## Selection by elastic constant C12 among crystals of two elements

Which of 10 crystals of two elements has an elastic constant C12 of 126 GPa, within 5 GPa? To answer this, the elastic constant C12 is computed for each candidate in turn, with PET-OMAD-S in UPET. The candidates and their volumes per atom, taken from earlier calculations, are as follows.

```
candidate     structure  volume per atom (Å³)
TaPd             P4/mmm                  15.7
Hf3Pd5           P4/mmm                  16.8
NiSi2          fluorite                  13.1
Al7Sn            P4/mmm                  17.5
SiGe               R-3m                  21.2
Pd5Mo             P-62m                  14.5
Ag3Sn        Cu3Au type                  18.2
ZrC         zinc blende                  16.1
Ge7Pb5               P3                  30.0
K2Te       antifluorite                  44.2
```

In selecting candidates, use was made of the observation that crystals of two elements with a larger volume per atom mostly have a lower elastic constant C12, according to earlier results.

The search begins with TaPd, which gives 99 GPa. To raise the result, a candidate with a smaller volume per atom is selected: NiSi2 (13.1 Å³), giving 125 GPa. Its value lies within the tolerance, and it is thus the crystal sought.